Question: at which share of Ca replaced by Li does the density of states near the Fermi level of Ca (fcc) reach 1.043 states/eV per atom, within 0.030 states/eV per atom? Calculations with PBE in Quantum ESPRESSO 7.5 answer it. Calculations can be done at 0, 25, 50, 75 and 100 % and at no other settings.

A first run at 75 % yields 0.752 states/eV per atom.

The result is too low. To find the direction, a second run is made at 25 %, which gives 1.038 states/eV per atom. That is close enough to the target of 1.043 states/eV per atom, and the search stops after two runs.